For ScS (rock salt), the aim is a density of 3.459 g/cm³, within 0.007 g/cm³, by adjusting the biaxial strain in the (111) plane. Each run is calculated with PET-OMat-S in UPET 0.3.1. Calculations are available only at 0, +1.5, +3 and +4.5 %.

The initial run at +1.5 % yields 3.555 g/cm³. The value so far is too high. Since stretching a crystal usually lowers its density, the next setting is +3 %, which gives 3.509 g/cm³.

A straight line through the last two runs reaches the target at about +4.6 %. The nearest available setting, +4.5 %, gives 3.456 g/cm³. The result meets the target of 3.459 g/cm³ within the tolerance, so the search stops here.